Screening crystals of space group Fm-3m by density

Which of 11 crystals of space group Fm-3m has a density of 15.0 g/cm³, within 0.5 g/cm³? We calculated the density one candidate at a time with PBE in the unnamed code. We already had the mean atomic mass of each candidate, listed here.

```
candidate  mean atomic mass (u)
K3Pb                         81
Mg7Te                        37
As3F                         61
Ti2H7                        11
C                            12
CoW3                        153
MnIr3O6                      73
CoSi3                        36
Li                            7
MnAl3                        34
WMo3                        118
```

Among crystals of space group Fm-3m, a higher mean atomic mass has mostly gone with a higher density in earlier results, and this guides which candidate to try.

1. Starting with C, we obtain 2.7 g/cm³.
2. This is too low, so we turned to a crystal with a higher mean atomic mass: CoW3, whose mean atomic mass is 153 u, gives 17.0 g/cm³.
3. A straight line through the last two results puts the target at a mean atomic mass of about 133 u. Of the remaining candidates, WMo3 (118 u) comes nearest, and it gives 12.3 g/cm³.

Taken together, the results so far and the rule guiding the search place the wanted crystal at a mean atomic mass between 118 u and 153 u, but none of the remaining untried candidates falls in that range. The closest result was that of CoW3, at 17.0 g/cm³, so the search ends here after three runs without a match.